Tuning the mean nearest-neighbour distance of LuScTa2O8 (P2) by biaxial strain in the (100) plane

The question here is which biaxial strain in the (100) plane gives LuScTa2O8 (P2) a mean nearest-neighbour distance of 1.9650 Å, within 0.0005 Å, and we settled it with PBEsol calculations in VASP. The available runs are restricted to -0.75, 0, +0.75 and +1.5 %, and intermediate settings were not computed.

The search began at 0 %, where the value is 1.9638 Å. It is known that stretching a crystal usually moves its atoms apart. As the value so far is too low, the search turned to +1.5 %, where the result was 1.9693 Å. Between 0 % and +1.5 % the value passes the target, so +0.75 % is chosen next. The result is 1.9665 Å. Since the target of 1.9650 Å lies between the results for 0 % and +0.75 %, which are neighbours among the available settings, and neither is within the tolerance, the search finds no suitable setting. The best is 0 % with 1.9638 Å. A straight line through both results meets the target near +0.33 %.

Taken together, the runs described above are shown in the table below in the sequence in which they were done.

| strain (%) | mean nearest-neighbour distance (Å) |
|---|---|
| 0 | 1.9638 |
| 1.5 | 1.9693 |
| 0.75 | 1.9665 |